**Finding the share of Al replaced by Ga that gives Al2O3 (R-3c) a chosen density**

The question is this. At which share of Al replaced by Ga does the density of Al2O3 (R-3c) reach 6.6 g/cm³, within 0.1 g/cm³? We answer it with calculations using LDA in ABINIT. The choice is restricted. Runs are possible at 0, 25, 50, 75 and 100 %, and not at values in between.

Our first run is at 50 %. It yields 5.5 g/cm³. This falls short of the target. A single run cannot tell us which way to move, so we add a run at 25 %. It gives 4.8 g/cm³. A linear estimate from the last two runs puts the target at about 89 %. The closest setting we can use is 100 %, and it gives 6.6 g/cm³. That is close enough to 6.6 g/cm³, and we can stop here.